The aim was to find which of 14 crystals that contain gallium had a transverse speed of sound of 3.178 km/s, within 0.100 km/s. The transverse speed of sound was calculated for one candidate at a time with PBE in GPAW. Known values of the mean atomic mass for the candidates were as follows:

| candidate | structure | mean atomic mass (u) |
|---|---|---|
| AlGa2Sb3 | I-4m2 | 88.62 |
| ScGaInN3 | P3m1 | 45.25 |
| Ga2AsP | R3m | 61.34 |
| SrGa3 | Cu3Au type | 74.20 |
| BaAlGa | P-6m2 | 78.01 |
| Cs2GaTlF6 | Fm-3m | 65.39 |
| GaAlP2 | P-4m2 | 39.66 |
| GaBi | zinc blende | 139.35 |
| NbGaC2 | P6_3mc | 46.66 |
| Cs2GaAgF6 | Fm-3m | 55.74 |
| ScAlGaN3 | P3m1 | 30.61 |
| Ga3BP4 | P-43m | 42.98 |
| Ga3SbS4 | I4/mmm | 57.40 |
| GaAs | R-3m | 72.32 |

For crystals that contain gallium, a higher mean atomic mass had mostly gone with a lower transverse speed of sound in earlier results, and this was used to decide which candidate to try.

The calculation for ScAlGaN3, taken first, gave 5.317 km/s. The value was above the target. A higher mean atomic mass was needed, and BaAlGa, at 78.01 u, gave 2.398 km/s. A linear estimate from the last two results pointed to a mean atomic mass of about 65.34 u. The nearest remaining candidate was Cs2GaTlF6 (65.39 u), which gave 1.552 km/s. With Cs2GaTlF6, the result moved away from the target despite its mean atomic mass. The rule of thumb did not hold here, and the search went on. Since the value fell short of the target, GaAlP2, with its lower mean atomic mass of 39.66 u, was taken next, giving 3.916 km/s. By a straight line through the last two points, the target lay at a mean atomic mass of about 47.69 u. Among the remaining candidates NbGaC2 was nearest (46.66 u) and gave 3.213 km/s. This was the crystal that was sought, and the search stopped after five runs.